**A target band gap among crystals of space group Cm**

Among 14 crystals of space group Cm, the search looks for one with a band gap of 0.537 eV, within 0.090 eV. Each candidate is calculated separately with PBE in VASP 6.6.1. The following table lists the formation energy for each candidate, taken from earlier calculations.

| candidate | formation energy (eV/atom) |
|---|---|
| KScAl2Au2 | -0.2531 |
| GeSnS2 | -0.2988 |
| Al2GaInSiO8 | -2.3259 |
| Si4GeC3 | 0.5535 |
| TaAl6Cu2Mo2 | -0.1568 |
| MnCd5Te4Se2 | -0.4617 |
| Y2GaBN4 | -0.8529 |
| CdHgS2 | -0.3754 |
| Ge7Sn3 | 0.0495 |
| Si7Sn2C3 | 0.4328 |
| ZnAlGa3CdO8 | -1.7805 |
| ZnNiAgPd | -0.0796 |
| ScAl3O6 | -3.0390 |
| Sc2Al3InN6 | -1.0355 |

The choice of candidate follows a trend from earlier results for crystals of space group Cm: where the formation energy is higher, the band gap is mostly smaller.

The first run, for ScAl3O6, yields a band gap of 4.314 eV. With the value too high, Ge7Sn3 follows, with a higher formation energy of 0.0495 eV/atom. It yields 0.000 eV. A straight line through the last two results puts the target at a formation energy of about -0.3350 eV/atom. Of the remaining candidates, GeSnS2 comes nearest, at -0.2988 eV/atom, and gives 0.275 eV. From the last two results, a linear estimate puts the target at about -0.6306 eV/atom in formation energy. Among those left, MnCd5Te4Se2 is nearest at -0.4617 eV/atom, and its result is 0.453 eV. That is within the tolerance, which ends the search with this crystal.